## Ge3Sn (P3m1): which share of Ge replaced by Si gave the lattice parameter a we were after

What we set out to find was the share of Ge replaced by Si that brought the lattice parameter a of Ge3Sn (P3m1) to 4.1579 Å within 0.0060 Å, using MACE-MPA-0 calculations in MACE. Only the settings 0, 11.1, 55.6, 88.9 and 100 % are admissible for the calculations.

We opened with a run at 55.6 %. It returned 4.1004 Å. The value so far was too low. One point could not tell us the direction, so a second run at 0 % was needed, and it gave 4.1723 Å.

A straight line through the last two runs reached the target at about 11 %. The nearest setting available was 11.1 %, and it gave 4.1539 Å. This was close enough to 4.1579 Å, so no further runs were needed.